Which biaxial strain in the (110) plane brings the density of GaSb (zinc blende) to 5.42 g/cm³, within 0.01 g/cm³? Calculations with MACE-MPA-0+D3(BJ) in MACE 0.3.16 can answer this. The available settings are limited to 0, +0.8, +1.6 and +2.4 %, so the answer has to be taken from among these.

At 0 %, the calculation gives 5.54 g/cm³. At this point the result is too high. It is known that stretching a crystal usually lowers its density, so the search moves to +1.6 %. This gives 5.42 g/cm³. This lies within the tolerance, so the search ends here.